**Which strain along [100] under uniaxial stress gives CsRbGe2Cl6 (Pm) the desired effective electron mass**

Target: an effective electron mass of 1.40 mₑ for CsRbGe2Cl6 (Pm), within 0.02 mₑ. Setting: strain along [100] under uniaxial stress. Method: revPBE+D3(BJ) in SIESTA. The crystal structures were relaxed with PBEsol beforehand. Calculations are available only at -1.6, -0.8, 0, +0.8 and +1.6 %.

The search begins at 0 %, with a result of 1.33 mₑ.

The value lies below the target. A second run, at -1.6 %, gives 1.15 mₑ and shows the direction.

A straight line through the last two runs reaches the target at about +0.62 %. The nearest available setting is +0.8 %. It gives 1.40 mₑ.

The tolerance is met, and the search ends here.

The following table gives every run in sequence.

| strain (%) | electron mass (mₑ) |
|---|---|
| 0 | 1.33 |
| -1.6 | 1.15 |
| 0.8 | 1.40 |